**Finding the share of Si replaced by Ga that gives NiPdSi2 (P2_1/m) a target lattice parameter b**

Using PBE in the unnamed plane-wave code, I searched for the share of Si replaced by Ga that gives NiPdSi2 (P2_1/m) a lattice parameter b of 3.374 Å, within 0.009 Å. Runs were possible only at 0, 6.25, 12.5 and 25 %, so the answer is limited to these settings.

At 6.25 %, the first result is 3.394 Å. As the value is too high and one run leaves the direction open, my second run is at 12.5 %, with 3.348 Å. No setting meets the tolerance. The target of 3.374 Å lies between the results for 6.25 % and 12.5 %, which are neighbours, but neither is close enough. The closest is 6.25 % with 3.394 Å, and a straight line between the two results reaches the target at about 9.0 %.